**On the biaxial strain in the (0001) plane required for a prescribed effective electron mass of NaNbN2 (R-3m)**

For NaNbN2 (R-3m), the biaxial strain in the (0001) plane is sought that yields an effective electron mass of 0.698 mₑ, with a tolerance of 0.006 mₑ. Answers are obtained from SCAN calculations carried out with VASP 6.6.1. In the present work, only the settings 0, +1, +2 and +3 % were accessible to calculation.

An initial calculation at 0 % yields 0.585 mₑ. A result that is too low at the outermost setting leaves only one direction open. The subsequent run therefore used +2 %, for which the value was 0.658 mₑ.

From a linear estimate through the last two points, the target is expected near +3.1 %. We therefore run at +3 %, the closest available setting, and obtain 0.697 mₑ. With this result inside the tolerance, the search is complete after three runs in total.

All runs described above are collected in the table below, in chronological order.

| strain (%) | electron mass (mₑ) |
|---|---|
| 0 | 0.585 |
| 2 | 0.658 |
| 3 | 0.697 |